Target shortest interatomic distance of Pd (fcc): scan over biaxial strain in the plane normal to [001]

The task was to find the biaxial strain in the plane normal to [001] at which the shortest interatomic distance of Pd (fcc) reached 2.708 Å, within 0.003 Å. This was answered with calculations using r2SCAN in the unnamed code. Only the settings -2.5, -2, -1, -0.5 and 0 % were accessible to the calculations.

At 0 %, the first calculation gave 2.765 Å.

The result was too high, and it is known that stretching a crystal usually moves its atoms apart. The search therefore moved to -0.5 %, which gave 2.751 Å.

A straight line through the last two runs reached the target at about -2.04 %. The nearest available setting was -2 %, which gave 2.710 Å.

That result was close enough to 2.708 Å, so the search stopped after three runs.